**Screening crystals that contain cadmium for a target formation energy**

In this exercise, we search 11 crystals that contain cadmium for one with a formation energy of -0.4455 eV/atom, to within 0.0600 eV/atom. Each candidate is calculated separately with LDA in GPAW.

The table below lists the mean nearest-neighbour distance for each candidate, taken from earlier calculations.

```
candidate          mean nearest-neighbour distance (Å)
In2CdSe4 (I-4)                                    2.58
Zn4CdSnO6 (R3)                                    1.98
MgZnCd2Te4 (I-4)                                  2.66
CdGeBi2 (P-4m2)                                   2.96
ZnBe2CdO4 (Pm)                                    1.73
Mg3Zn2Cd3Se8 (Pm)                                 2.48
CdZnS2 (P3m1)                                     2.36
CdSiAs2 (P3m1)                                    2.39
CdPbSe2 (R-3m)                                    2.85
CdCl2 (Pnnm)                                      2.56
CdSnTeSe (Pmm2)                                   2.79
```

Among crystals that contain cadmium, earlier results show the formation energy mostly rising with the mean nearest-neighbour distance: a larger mean nearest-neighbour distance usually means a higher formation energy. This guides the search.

The first candidate is CdSnTeSe, and its formation energy comes out as -0.3174 eV/atom. The result is above the target. We therefore pick a crystal with a smaller mean nearest-neighbour distance, MgZnCd2Te4 (2.66 Å), and get -0.4857 eV/atom. We are within the tolerance now, so the search stops here with this crystal after two runs.